This search sought the thickness of a film with (110) faces giving NbO (Pm-3m) a density of states near the Fermi level of 0.690 states/eV per atom, within 0.009 states/eV per atom. All runs used PBEsol with the unnamed code. Runs were possible only at 7.9, 10.9, 13.8 and 16.8 Å.

The search started at 10.9 Å, which gave 0.571 states/eV per atom. Since the result was too low and the direction was not yet known, a run at 13.8 Å was added. It returned 0.567 states/eV per atom.

The last step went the wrong way, so the next run was at 7.9 Å, on the other side. It gave 0.686 states/eV per atom. As this lay within the tolerance, the search stopped here, having used three runs.